The question to be answered is at which share of Ge replaced by Zr the density of states near the Fermi level of Pd4SiGe (P-6) reaches 0.244 states/eV per atom, within 0.005 states/eV per atom. It is answered by calculations with PBE in Quantum ESPRESSO 7.5. Only a limited set of settings is available for the calculations, namely 0, 33.3, 66.7 and 100 %.

A first run is made at 0 %, and a value of 0.229 states/eV per atom is obtained. The first run was made at the extreme setting, and the value obtained is too low. Only settings on one side remain, so 66.7 % is taken next. It gives 0.372 states/eV per atom. Since the target falls between the values obtained at 0 % and 66.7 %, an intermediate setting, 33.3 %, is chosen. The result is 0.242 states/eV per atom. This value is accepted, as it lies within the tolerance of the target.